# Adjusting biaxial strain in the (100) plane to reach a chosen strain normal to the plane in Na2PtH4 (I4/mmm)

Goal for Na2PtH4 (I4/mmm): find the biaxial strain in the (100) plane that gives a strain normal to the plane of -0.664 %, to within 0.100 %. Runs are done in VASP at the PBEsol level. Runs can be done only at -3, -1.5, +1.5 and +3 %.

Run 1, at +3 %, yields -1.265 %.

A crystal that is stretched in a plane usually gets thinner across it. With the value too low, that points to -1.5 % as the next setting. Result: 0.725 %.

Drawing a straight line through the two latest results points to roughly +1.6 %. At +1.5 %, the nearest setting, the value is -0.629 %.

That is within the tolerance of the target, so the search stops here.